### Finding the strain along [11-20] under uniaxial stress that gives TiSnS4 (P3m1) a chosen minimum direct gap

At what strain along [11-20] under uniaxial stress does the minimum direct gap of TiSnS4 (P3m1) reach 0.46 eV, to within 0.01 eV? We answer this with calculations using PBE+D3(BJ) in GPAW. We can carry out runs at -2.25, -1.5, -0.75 and 0 % and at no other settings.

Starting at 0 %, we find 0.59 eV. An extreme setting was used first, and it produced a value above what we want. The search can only go one way from there. The next run, with -0.75 %, gives 0.53 eV. The last two points, joined by a straight line, reach the target at about -1.63 %. At -1.5 %, the nearest setting, the result is 0.48 eV. We moved in the right direction, but too little. The next run, further on at -2.25 %, gives 0.42 eV. No available setting meets the tolerance. The neighbours -2.25 % and -1.5 % bracket 0.46 eV, yet both miss it by too much. The best we can offer is -1.5 %, which gives 0.48 eV. Interpolating linearly between them puts the target at roughly -1.75 %.